This section describes a search for the pressure that brings the lattice parameter a of YRh2Si2 (I4/mmm) to 3.988 Å, within 0.002 Å. All runs use revTPSS in VASP. The set of admissible settings is restricted to 0, 2, 4 and 6 GPa.

At 0 GPa, the starting point, the calculation returns 4.017 Å. The present value is too high. As pressure usually shortens the lattice parameters, the appropriate next setting is 4 GPa. The calculation at this setting gives 3.988 Å. The deviation from 3.988 Å is within the tolerance. The search is therefore complete after two runs.